Selection of a crystal with a required volume per atom from crystals that contain sulfur

From a set of 14 crystals that contain sulfur, a crystal with a volume per atom of 31.9 Å³ (tolerance 0.7 Å³) is sought. The calculations are carried out with r2SCAN in the unnamed plane-wave code, for one candidate at a time.

The table below gives the known mean atomic mass for every candidate.

```
candidate           mean atomic mass (u)
ZnHgS2 (P6_3mc)                     82.5
Al4CdAs4S (R3m)                     55.2
CoSbS (Pmn2_1)                      70.9
CuInS2 (P-4m2)                      60.6
Ga2S3 (I4_1md)                      47.1
Nb2CS (P6_3/mmc)                    57.5
CoNiS2 (R-3m)                       45.4
Sn3Pb3Te5S (Pmmm)                  137.3
AuBiS2 (P-6m2)                     117.5
La3Sb2S (P-3m1)                    115.4
Zn3InSe3S (P4/mmm)                  72.5
SrPtS2O (Cmcm)                      72.6
Na4SeSO8 (F222)                     23.6
Cu4SeC4S3N4 (R3m)                   33.3
```

For crystals that contain sulfur, previous results show a tendency for the volume per atom to be larger where the mean atomic mass is higher. This is used to guide the search.

For the first candidate, CoSbS, the calculation yields 17.0 Å³. With the value too low, Sn3Pb3Te5S is chosen next for its higher mean atomic mass of 137.3 u. The calculation returns 32.4 Å³. With this result inside the tolerance, the crystal sought has been found after two runs.